**Determination of the pressure that sets the lattice thermal conductivity at 300 K of CaF2 (fluorite)**

This section determines the pressure for which CaF2 (fluorite) has a lattice thermal conductivity at 300 K of 33.4 W/(m K), with a tolerance of 1.0 W/(m K). The calculations were done with VASP at the PBEsol level. Only the settings 0, 5, 10 and 20 GPa can be run.

Run 1 at 5 GPa gives 15.6 W/(m K).
The value lies below the target. To fix the direction, a further run at 10 GPa is made. It gives 21.8 W/(m K).
The linear estimate is 19.4 GPa. The next run is therefore at 20 GPa, and it gives 32.9 W/(m K).
The deviation from the target is within the tolerance, which ends the search.